## Which of the crystals that contain magnesium has the wanted band gap

Target: a band gap of 4.31 eV, within 0.20 eV. The candidates are 15 crystals that contain magnesium. We run G0W0@PBEsol calculations in VASP, one crystal after another. All calculations start from structures relaxed with PBEsol.

Each candidate comes with a known mean atomic mass, shown here.

| candidate | mean atomic mass (u) |
|---|---|
| Mg2ZrTiO6 (R3) | 28.4 |
| SrMg2As2 (P-3m1) | 57.2 |
| MgS (zinc blende) | 28.2 |
| MgMoN2 (P6_3/mmc) | 37.1 |
| MgO (wurtzite) | 20.2 |
| MgTe (wurtzite) | 76.0 |
| Mg3CdS4 (P-43m) | 39.2 |
| MgGeN2 (P3m1) | 31.2 |
| MgBe2N2 (P-3m1) | 14.1 |
| LiMgAs (half-Heusler) | 35.4 |
| K2MgH4 (I4/mmm) | 15.2 |
| MgAlSe2I (P2/m) | 67.2 |
| SrMg3O4 (Pm-3m) | 28.1 |
| MgZnO2 (Pmmn) | 30.4 |
| MgZn2O3 (P3m1) | 33.8 |

For crystals that contain magnesium, earlier results link mean atomic mass and band gap. As the mean atomic mass rises, the band gap usually falls. The choice follows that link.

Candidate 1 is MgS. It gives 5.07 eV.

This is too high. So we pick a crystal with a higher mean atomic mass: LiMgAs, at 35.4 u. It gives 1.99 eV.

A straight line through the last two results puts the target at a mean atomic mass of about 30.0 u. Of the remaining candidates, MgZnO2 comes nearest (30.4 u). It gives 4.34 eV.

This is the crystal the search was after. It took three runs to find it.